# Effective hole mass across crystals of space group P3m1

Search among 11 crystals of space group P3m1 for one with an effective hole mass of 0.263 mₑ, with a tolerance of 0.030 mₑ. The effective hole mass of each candidate is calculated in turn, with LDA in CP2K. Before these calculations, all crystal structures had been relaxed with PBE.

The table below collects the band gap of each candidate, known from previous calculations.

```
candidate    band gap (eV)
Zr3Si5C8              0.73
YAlN2                 1.72
YAl3B2N6              2.25
Mg3Zn2CdO6            0.70
MgZn2CdO4             0.31
Cd2SeS                0.34
YAl2BN4               1.95
Zn2Cd4Se3S3           0.32
B3P2N                 0.51
Al2GaN3               2.78
Mg2ZnTe2S             0.35
```

Within crystals of space group P3m1, earlier results mostly pair a larger band gap with a larger effective hole mass. The selection follows this. The search starts with Al2GaN3, whose effective hole mass comes out at 0.693 mₑ. With the value too high, YAl3B2N6 comes next for its smaller band gap of 2.25 eV, and it gives 0.777 mₑ. The result for YAl3B2N6 moved away from the target, against the rule of thumb, so band gap is not all that counts. The search goes on. With the value too high, YAlN2 comes next for its smaller band gap of 1.72 eV, and it gives 2.010 mₑ. Against expectation, YAlN2 lands further from the target. Clearly band gap is not the only factor, and the search continues. With the value too high, Zn2Cd4Se3S3 comes next for its smaller band gap of 0.32 eV, and it gives 0.189 mₑ. The two most recent results, joined by a straight line, point to a band gap of roughly 0.38 eV. Mg2ZnTe2S, with 0.35 eV, is the nearest remaining candidate, and its calculation gave 0.277 mₑ. After five runs, Mg2ZnTe2S hits the target of 0.263 mₑ with 0.277 mₑ.